Adjusting the lattice parameter a of Al3GaB2N6 (P3m1) by pressure

For Al3GaB2N6 (P3m1), the task is to locate the pressure that gives a lattice parameter a of 2.912 Å, with a tolerance of 0.003 Å. The runs are done with PBEsol in Quantum ESPRESSO. It is worth keeping in mind that the runs are limited to a fixed set of settings, namely 0, 4, 8 and 12 GPa.

The search begins at 0 GPa, where the value is 2.959 Å.

As pressure usually shortens the lattice parameters, and the present value is too high, the search moves towards 4 GPa. With this setting we obtain 2.940 Å.

The change was in the right direction, yet too small. Going further, to 8 GPa, gives 2.922 Å.

The linear estimate from the last two runs is about 10.2 GPa. The nearest available setting is 12 GPa, and there the value is 2.906 Å.

At this point the target of 2.912 Å is bracketed by the neighbouring settings 8 GPa and 12 GPa, yet both results still miss the tolerance. The closest result belongs to 12 GPa, namely 2.906 Å. If we join the two results by a straight line, it crosses the target at about 10.5 GPa.